### Which of the cadmium-doped crystals has the wanted change in volume per atom

The task is to find which of 14 cadmium-doped crystals has a change in volume per atom of 2.820 %, give or take 0.100 %. Each candidate is calculated in turn with PET-OMat-S+D3(BJ), using UPET. Previous calculations have established the distance to the site's neighbours of every candidate. These values are collected in the following table.

| candidate | crystal structure | defect | mean distance to neighbours (Å) |
|---|---|---|---|
| Al3GaO6 | R3 | Cd-doped, cell of 40 atoms | 2.2452 |
| Ga2In2Se3S | P3m1 | Cd-doped, cell of 32 atoms | 2.6162 |
| In2SeS | P6_3mc | Cd-doped, cell of 32 atoms | 2.6738 |
| InBrO | Pmmn | Cd-doped, cell of 24 atoms | 2.3596 |
| GaInAsP | Pmm2 | Cd-doped, cell of 32 atoms | 2.5641 |
| Zn2Sn2SbAs3 | C2 | Cd-doped, cell of 32 atoms | 2.6540 |
| Al8Se5S3 | P3m1 | Cd-doped, cell of 48 atoms | 2.6237 |
| Ga3InTeSe3 | P3m1 | Cd-doped, cell of 32 atoms | 2.7625 |
| Y4As2S3 | P-6m2 | Cd-doped, cell of 27 atoms | 2.6853 |
| AlSb | Pa-3 | Cd-doped, cell of 32 atoms | 2.8034 |
| Ga3InSe2S2 | P3m1 | Cd-doped, cell of 32 atoms | 2.5499 |
| In2O3 | R-3c | Cd-doped, cell of 30 atoms | 2.3244 |
| InSe | P-6m2 | Cd-doped, cell of 32 atoms | 2.6899 |
| Al2InN3 | P3m1 | Cd-doped, cell of 36 atoms | 2.2442 |

In earlier results for cadmium-doped crystals, the distance to the site's neighbours and the change in volume per atom have mostly moved in opposite directions, so that a larger distance to the site's neighbours meant a smaller change in volume per atom. The search follows this trend. The calculation for Cd-doped In2O3, the first candidate, gives 0.992 %. Since the value falls short, the search moves to Cd-doped Al2InN3, whose distance to the site's neighbours of 2.2442 Å is smaller. It gives 2.825 %. With this, the target of 2.820 % is met within the tolerance, and the search among the crystals is over.